The task is to find the volume per atom that brings the pressure of Be (bcc) to -9 GPa, within 1 GPa. Each run uses revPBE in the unnamed plane-wave code. Runs are possible at 7.042, 7.362, 7.682, 8.322, 8.643 and 8.962 Å³ only.

Starting at 8.322 Å³, the calculation gives -4 GPa. So far the result is too high, and a smaller volume means a higher pressure. The next run therefore uses 8.962 Å³ and yields -11 GPa.

The last two runs, joined by a straight line, point to about 8.78 Å³. The search takes 8.643 Å³, the nearest available, and obtains -8 GPa. With this result inside the tolerance, the search concludes after three runs.